# Basal-plane Drude plasma energy of TiAl3 (I4/mmm) and the strain along [001] under uniaxial stress required for a given value

This entry determines, by calculations with PBEsol in VASP 6.6.1, the strain along [001] under uniaxial stress that brings the basal-plane Drude plasma energy of TiAl3 (I4/mmm) to 4.381 eV within 0.004 eV. Calculations are available at the following settings only: -0.8, 0, +0.8 and +1.6 %.

At +0.8 %, the starting point, the result is 4.428 eV. Since the result is too high and its trend with the setting is not yet known, a further run follows at +1.6 %, with 4.437 eV. The change moved away from the target, and 0 %, in the opposite direction, is tried next, giving 4.381 eV. This falls within the tolerance of the target, so the search ends.

Table of runs, in order of execution:

| strain (%) | basal-plane Drude plasma energy (eV) |
|---|---|
| 0.8 | 4.428 |
| 1.6 | 4.437 |
| 0 | 4.381 |